Adjusting biaxial strain in the (100) plane to reach a given volume per atom in TaNi2 (I4/mmm)

The biaxial strain in the (100) plane that brings the volume per atom of TaNi2 (I4/mmm) to 13.441 Å³ ± 0.009 Å³ is sought, using PBE in VASP 6.6.1. Calculations can be set up at 0, +0.75, +1.5 and +2.25 % and at no other settings.

Run 1 is at +0.75 %: 13.329 Å³. The value is too low. Since stretching a crystal usually gives it more volume, the next run uses +1.5 %, which gives 13.389 Å³. The last two runs, joined by a straight line, meet the target at roughly +2.15 %. The next run is at +2.25 %: 13.442 Å³. With this result inside the tolerance, the search ends. It took three runs.